Adjusting share of P replaced by As to reach a target lattice parameter a for Al3InP4 (I-42m)

Goal: a lattice parameter a of 5.68 Å for Al3InP4 (I-42m), within 0.01 Å, by adjusting the share of P replaced by As. All runs use r2SCAN in the unnamed plane-wave code. The workflow only runs at a fixed set of settings, so I can choose among 0, 25, 50, 75 and 100 % and no other values.

The run at 25 % comes first and gives 5.63 Å. That is too low, and one run does not tell me which way to go, so I make a second run at 75 %. It gives 5.73 Å. A linear estimate from the last two runs puts the target near 50 %, so I run at 50 %, the closest setting available. It gives 5.68 Å. This result is close enough to the target of 5.68 Å, and I end the search after three runs.

All runs described so far are summarized below, listed in the order they were made.

| share replaced (%) | a (Å) |
|---|---|
| 25 | 5.63 |
| 75 | 5.73 |
| 50 | 5.68 |